Calculations with PBE in VASP are used to find the biaxial strain in the (001) plane at which V3C2F (P-4m2) has a mean nearest-neighbour distance of 2.100 Å, to within 0.001 Å. No settings other than -0.75, 0, +0.75 and +1.5 % were considered in the runs.

The first calculation, at 0 %, results in 2.104 Å.

The result is too high, and stretching a crystal usually moves its atoms apart. The next setting is therefore -0.75 %, for which 2.100 Å is obtained. The target is thus met within the tolerance after two runs.